# Crystals of four elements: a search on band gap

This page tracks a search among 10 crystals of four elements. The goal is a band gap of 6.192 eV, give or take 0.200 eV. Candidates are calculated one by one with GLLB-SC in GPAW. The crystal structures were relaxed beforehand with LDA.

Known values of mean atomic mass for the candidates:

| candidate | mean atomic mass (u) |
|---|---|
| CuBiSeO (P4/nmm) | 92 |
| Sr2ZnMoO6 (Fm-3m) | 43 |
| BaZr2PbO6 (P4/mmm) | 62 |
| ZrHf2Pb3O9 (P4/mmm) | 81 |
| Ba2TiSnO6 (Fm-3m) | 54 |
| Zn5Cd2HgS8 (Pm) | 63 |
| HgPbTeSe (P3m1) | 154 |
| Ba2ZrTiO6 (Amm2) | 51 |
| Ba2ZrSnO6 (Fm-3m) | 58 |
| Al2GaInO6 (Cm) | 33 |

The choice is guided by earlier results for crystals of four elements. They show that a higher mean atomic mass mostly comes with a smaller band gap.

1. We start with Ba2ZrSnO6. The result is 7.204 eV.
2. Too high. We move to a higher mean atomic mass and try ZrHf2Pb3O9 (81 u). The result is 4.637 eV.
3. From a linear estimate, the target sits at a mean atomic mass of about 67 u. Zn5Cd2HgS8 (63 u) is the closest candidate left. We get 2.549 eV.
4. The result for Zn5Cd2HgS8 moved away from the target, against the rule of thumb. So the mean atomic mass is not all that matters. Since the value is too low, we look for a lower mean atomic mass. BaZr2PbO6 has 62 u. It gives 6.176 eV.

We have our crystal. BaZr2PbO6 yields 6.176 eV, within range of 6.192 eV, after four runs.